**A survey of crystals that contain aluminium for a prescribed elastic constant C33**

To find a crystal with an elastic constant C33 of 525.80 GPa, within 8.00 GPa, among 9 crystals that contain aluminium, the candidates are calculated successively with PBEsol+D3 in SIESTA 5.4.2. Previous calculations supply the following values of the volume per atom for the candidates.

| candidate | structure | volume per atom (Å³) |
|---|---|---|
| AlTlSe2 | I4/mcm | 25.07 |
| Al4Se3S | P3m1 | 23.54 |
| AlGa2Sb3 | P3m1 | 28.71 |
| AlInBiP | P3m1 | 28.36 |
| AlGa2As3 | P3m1 | 22.74 |
| AlAgO2 | R-3m | 10.88 |
| GaAlSb2 | P3m1 | 28.90 |
| AlGaIn2O6 | P-6m2 | 11.31 |
| AlInSbP | P3m1 | 27.09 |

Among crystals that contain aluminium, a larger volume per atom has in earlier results mostly gone together with a lower elastic constant C33. The search draws on this tendency.

1. The search begins with Al4Se3S, whose elastic constant C33 is calculated to be 45.04 GPa.
2. To raise the result, the search moves to a smaller volume per atom, selecting AlAgO2 (10.88 Å³). The value obtained is 522.50 GPa.

This crystal is therefore the one sought, and the search ends.